Screening crystals of space group P3m1 for a chosen volume per atom

Which of 9 crystals of space group P3m1 has a volume per atom of 26.88 Å³, within 0.60 Å³? To answer this, the volume per atom was calculated one candidate at a time using CHGNet 0.3.0 in the chgnet package. Since the mean atomic mass is already available for every candidate, it is given in the following table.

| candidate | mean atomic mass (u) |
|---|---|
| CsScWMoO8 | 48.8 |
| Zn5CoO6 | 40.2 |
| TaVN2 | 65.0 |
| CsYWMoO8 | 52.5 |
| AlGa2As3 | 65.2 |
| AlIn3As3P | 78.4 |
| Ga3As2P | 65.0 |
| CdHgS2 | 94.3 |
| MgZnSeS | 50.2 |

Previous results for crystals of space group P3m1 reveal a tendency for a higher mean atomic mass to accompany a larger volume per atom, and the candidates were chosen with this in mind.

I started with CsYWMoO8, and its volume per atom comes out as 22.85 Å³. The value is below the target, so the search moves to a candidate with a higher mean atomic mass. This is TaVN2, whose mean atomic mass is 65.0 u, and it gives 12.03 Å³. This does not fit the rule of thumb, since the result for TaVN2 is further from the target, which means that more than the mean atomic mass is involved, and the search continues. Because the last result is too low, CdHgS2 was taken next, as its mean atomic mass of 94.3 u is higher, and the calculation gives 26.62 Å³. This is close enough to the target of 26.88 Å³, so this crystal is the one that was sought, found after three runs.